Problem: among 13 crystals that contain indium, find one with a band gap within 0.100 eV of 0.707 eV. Method: r2SCAN, in VASP, calculating one candidate after another. Before these calculations, the structures were relaxed with a different method, LDA. For each candidate, the mean atomic mass is known in advance. It is listed here.

| candidate | structure | mean atomic mass (u) |
|---|---|---|
| Al2InN3 | P3m1 | 35.1 |
| ScAl2InO6 | R3 | 31.0 |
| InAs | zinc blende | 94.9 |
| Ga2InSb3 | Imm2 | 103.3 |
| In3As2P | Imm2 | 87.5 |
| InSb | wurtzite | 118.3 |
| LiInO | P4/mmm | 45.9 |
| InAlN2 | R-3m | 42.5 |
| InCoCuAu | F-43m | 108.6 |
| La2Sc2InN5 | C2/m | 55.3 |
| GaInSb2 | Pmn2_1 | 107.0 |
| InNiCu | P3m1 | 79.0 |
| InN | wurtzite | 64.4 |

Earlier calculations on crystals that contain indium show that the band gap mostly decreases as the mean atomic mass increases. This rule, which we apply only to crystals that contain indium, guides the choice.

Starting with InCoCuAu, we find a band gap of 0.000 eV.

The result is below the target. The next candidate should have a lower mean atomic mass, so we take InAs (94.9 u) and obtain 0.301 eV.

From a straight line through the last two results we estimate a mean atomic mass of 76.4 u. The nearest candidate left is InNiCu, with 79.0 u, giving 0.000 eV.

Here the guide fails, since InNiCu moved away from the target. The mean atomic mass is only part of the story, so we keep searching. We are below the target, so we move to InN, with a lower mean atomic mass of 64.4 u. Its result is 0.187 eV.

The value falls short, which points to a crystal with a lower mean atomic mass. For La2Sc2InN5 (mean atomic mass 55.3 u) the calculation yields 0.694 eV.

This is the crystal we were looking for, so the search ends after five runs.